## Finding a crystal with a given effective electron mass among crystals of three elements

A crystal with an effective electron mass of 0.60 mₑ, within 0.04 mₑ, was sought among 13 crystals of three elements. The effective electron mass was calculated for one candidate after another with r2SCAN in VASP 6.6.1. For each candidate the band gap was known beforehand from earlier calculations, as shown in the following table.

| candidate | structure | band gap (eV) |
|---|---|---|
| AgSbS3 | C2/m | 1.09 |
| K3BiCl6 | Fm-3m | 4.49 |
| La3AlO6 | Cmc2_1 | 4.74 |
| GaAgO2 | P3m1 | 0.96 |
| ZrHf2O6 | P-3m1 | 4.05 |
| In5As3P2 | C2 | 0.45 |
| Ca5ZnO6 | P-6m2 | 2.75 |
| MgZnS2 | Cm | 3.44 |
| NaBO2 | P2_1/c | 4.86 |
| Zn6SeS5 | P3m1 | 2.23 |
| ZrGe3O8 | P-4m2 | 2.11 |
| BaHfS3 | Pnma | 1.57 |
| SrSnO3 | P6_3mc | 3.01 |

For crystals of three elements, a larger band gap has been found in earlier results to go mostly with a larger effective electron mass. The choice was guided by this.

First, AgSbS3 was calculated, with a result of 0.27 mₑ. To bring the result up, Ca5ZnO6 was taken next, as its band gap of 2.75 eV is larger. It gave 0.49 mₑ. From a straight line through the last two results, a band gap of about 3.58 eV would be needed. MgZnS2, with 3.44 eV, is the closest of those left and gave 0.24 mₑ. The result for MgZnS2 moved away from the target, against the rule of thumb, so the band gap is not all that counts. The search was continued. To bring the result up, NaBO2 was taken next, as its band gap of 4.86 eV is larger. It gave 0.59 mₑ. This crystal is therefore the one that was looked for, and the search was ended there.